This section searches for the pressure that gives FePd (P4/mmm) a maximum zone-centre phonon frequency without LO shift of 259.0 cm⁻¹, within 0.6 cm⁻¹, using PET-OMat-S in UPET. The available settings are 0, 2.5, 5, 7.5 and 10 GPa. Calculations at any other setting cannot be requested.

Our first setting is 0 GPa. The result is 255.0 cm⁻¹. Since the first run already sat at one end of the range and fell short, the search can only continue in one direction. The next run uses 2.5 GPa and returns 259.4 cm⁻¹. This meets the target within the tolerance, and the search is complete after two runs.